## Looking for the right formation energy among crystals that contain titanium

There are 12 crystals that contain titanium to choose from, and the target is a formation energy of -2.5346 eV/atom, within 0.1000 eV/atom. Each candidate gets its own PBEsol calculation in VASP 6.6.1. Previous calculations supply the mean nearest-neighbour distance for all of the candidates, collected here.

| candidate | mean nearest-neighbour distance (Å) |
|---|---|
| TiTaV2C4 (C2/m) | 2.0857 |
| KTiS2 (P-3m1) | 2.6240 |
| SrCaHfTiO6 (I-4) | 2.0763 |
| TiMo2 (cubic Laves) | 2.7445 |
| TiTaO4 (Cmmm) | 1.9971 |
| TiVMo (Imma) | 2.6600 |
| HfTiPb2O6 (P4/mmm) | 2.1369 |
| CaTiFe2O6 (R3) | 1.9539 |
| TiAl3CuPt (Amm2) | 2.6720 |
| LaTiAlPbO6 (P4_2/mmc) | 2.0741 |
| Ca3TiNiO6 (R-3c) | 2.0610 |
| TiMnO3 (R3c) | 1.9133 |

Among crystals that contain titanium, a larger mean nearest-neighbour distance has mostly gone together with a higher formation energy in earlier results, and that pattern guides the search. The search starts with KTiS2, which gives -1.3852 eV/atom. Too high, then. Next is HfTiPb2O6, whose mean nearest-neighbour distance of 2.1369 Å is smaller, and it yields -2.5065 eV/atom. This is the crystal the search was looking for, found after two runs.